## Selecting from films with (100) faces on the basis of minimum direct gap

Among 14 films with (100) faces, we seek one with a minimum direct gap of 1.4 eV to within 0.1 eV, calculating the minimum direct gap with PBE in GPAW 26.7.0 for one candidate at a time. For each candidate, the mean nearest-neighbour distance is already available from earlier calculations and is reported below.

```
candidate        crystal structure                    film  mean nearest-neighbour distance (Å)
Al4GaAs5(100)                 Imm2                   8.1 Å                                2.462
Al2GaP3(100)                 I-4m2                   3.9 Å                                2.311
Zr2Ti2SeO7(100)                  –  8 Å, Se at the surface                                1.970
In2SbAs(100)                Pmn2_1                   9.1 Å                                2.710
Si2GeC(100)                 Pmn2_1                   3.4 Å                                1.939
CaPbO2(100)                   Pmma                   7.4 Å                                2.276
HfNF(100)                   Pmn2_1                   6.6 Å                                2.002
SnSiO4(100)                    I-4                   8.0 Å                                1.697
AlGaS3(100)                   C2/m                   7.6 Å                                2.319
CuAgAs2S2(100)              Pmn2_1                   3.9 Å                                2.277
GaAlAs2(100)                Pmn2_1                   4.1 Å                                2.429
AlGa2Sb3(100)                I-4m2                   4.4 Å                                2.639
In5AsP4(100)                  Imm2                   6.4 Å                                2.567
InBiO3(100)                   Pnma                   6.1 Å                                2.129
```

Previous results for films with (100) faces reveal an inverse correlation: those with a larger mean nearest-neighbour distance mostly exhibit a smaller minimum direct gap. This informs the order of evaluation.

The first candidate, Al2GaP3(100), gives a minimum direct gap of 2.3 eV.

Since the result lies above the target, the next candidate should have a larger mean nearest-neighbour distance. The choice is AlGa2Sb3(100) (2.639 Å), giving 1.0 eV.

A straight line through the last two results places the target at a mean nearest-neighbour distance of about 2.538 Å. Of the remaining candidates, In5AsP4(100) (2.567 Å) comes closest and gives 0.8 eV.

In5AsP4(100) does not follow the expected trend, as its result lies further from the target. Evidently the mean nearest-neighbour distance is not decisive on its own, and further candidates are calculated. With the value too low, a smaller mean nearest-neighbour distance is sought, and AlGaS3(100) (2.319 Å) is selected. It returns 1.4 eV.

As this matches the target within the tolerance, the crystal sought has been found and the search terminates.